Among 14 crystals that contain bromine, we look for one with a minimum direct gap of 3.394 eV, to within 0.100 eV. Candidates are calculated one after another with WC in Quantum ESPRESSO. All calculations start from structures that had been relaxed with PBEsol. Known values of the mean atomic mass for the candidates are listed here.

| candidate | mean atomic mass (u) |
|---|---|
| CsKAgBiBr6 (F-43m) | 97 |
| Bi4BrNO4 (C2/m) | 99 |
| Cs2GePbBr6 (Fm-3m) | 103 |
| Rb2BrClO6 (Cm) | 38 |
| BaBrF (P4/nmm) | 79 |
| Cs2BrClO6 (Cm) | 48 |
| Cs2SeBr6 (Fm-3m) | 92 |
| RbTlBr4 (P2_1/c) | 102 |
| RbAuBr4 (P2_1/c) | 100 |
| In2IBr (Amm2) | 109 |
| Tl3IBr2 (P-6m2) | 150 |
| TlPbBrCl2 (Pmma) | 112 |
| La2Br3Cl3 (Pm) | 78 |
| Rb2SnBr6 (Fm-3m) | 85 |

Earlier results for crystals that contain bromine show that those with a higher mean atomic mass mostly have a smaller minimum direct gap. This guides the choice of the next candidate. The calculation for RbAuBr4, the first candidate, gives 1.542 eV. Below the target: the next choice is Cs2BrClO6, with a lower mean atomic mass of 48 u, giving 4.001 eV. The value exceeds the target. A crystal with a higher mean atomic mass is next, La2Br3Cl3 with 78 u, and it gives 3.365 eV. Its value matches the target of 3.394 eV within the tolerance, so this is the crystal we were looking for.